# Selection of a crystal by band gap from films that contain aluminium

The task was to identify which of 10 films that contain aluminium has a band gap of 2.17 eV within 0.06 eV. The band gap was computed successively for individual candidates with PBE in Quantum ESPRESSO. The mean nearest-neighbour distance of each candidate, known from earlier calculations, is listed in the following table.

```
candidate,crystal structure,film,mean nearest-neighbour distance (Å)
NbAl(11-20),WC type,7.3 Å,2.763
AlPd2(010),Pnma,8.2 Å,2.521
AlInSbAs(11-20),R3m,6.6 Å,2.570
AlPd(110),CsCl type,10.9 Å,2.609
Ta2AlCu(110),Pmmm,9.3 Å,2.725
Al2Ga3As3P2(11-20),R3m,8.0 Å,2.409
AlInP2(11-20),R3m,8.1 Å,2.404
GaAlN2(010),Pmc2_1,5.5 Å,1.849
AlGa4P5(100),I-4m2,7.8 Å,2.355
CaAl2Si2(11-20),P-3m1,6.2 Å,2.590
```

Among films that contain aluminium, a larger mean nearest-neighbour distance has mostly been found together with a smaller band gap in earlier results, and the selection of candidates was guided accordingly.

The calculation for NbAl(11-20), taken first, gives 0.00 eV. To raise the result, we selected a crystal with a smaller mean nearest-neighbour distance: GaAlN2(010), at 1.849 Å. Its calculation yields 2.18 eV. This agrees with the target of 2.17 eV within the tolerance, so this crystal is the one sought, identified after two runs.